Selecting crystals of space group Immm that contain oxygen by their formation energy: a worked example

We search 10 crystals of space group Immm that contain oxygen for one with a formation energy of −3.20 eV/atom, within 0.08 eV/atom. One candidate at a time is calculated with r2SCAN+D3(BJ)-ATM in the unnamed code.

The table below lists the mean nearest-neighbour distance for each candidate. These values come from earlier calculations.

| candidate | mean nearest-neighbour distance (Å) |
|---|---|
| Hf3WO8 | 2.0384 |
| Si3SnO8 | 1.7954 |
| Zr4NbO10 | 2.1801 |
| Zr4TiO10 | 2.1474 |
| Ir3WO8 | 1.9589 |
| WSi3O8 | 1.7946 |
| Ru3WO8 | 1.9211 |
| Ti3WO8 | 1.9575 |
| Zr4GeO10 | 2.1355 |
| Zr4HfO10 | 2.1935 |

The choice is guided by earlier results for crystals of space group Immm that contain oxygen. In these, the crystals with a larger mean nearest-neighbour distance mostly have a lower formation energy.

First, WSi3O8 is calculated. The result is a formation energy of −2.50 eV/atom. To lower the result, we choose a larger mean nearest-neighbour distance. The candidate Ru3WO8 (1.9211 Å) gives −1.48 eV/atom. Against the expected tendency, Ru3WO8 moved the result away from the target. The mean nearest-neighbour distance alone does not determine the outcome. The search goes on. To lower the result, we choose a larger mean nearest-neighbour distance. The candidate Zr4NbO10 (2.1801 Å) gives −3.48 eV/atom. Linear estimate from the last two results: mean nearest-neighbour distance about 2.1438 Å. The nearest remaining candidate, Zr4TiO10 at 2.1474 Å, gives −3.58 eV/atom. For Zr4TiO10, the value went the wrong way, contrary to the rule of thumb. This shows that the mean nearest-neighbour distance is not the only factor. We continue. To raise the result, we choose a smaller mean nearest-neighbour distance. The candidate Hf3WO8 (2.0384 Å) gives −3.21 eV/atom. This result is within the tolerance, so this is the crystal being sought.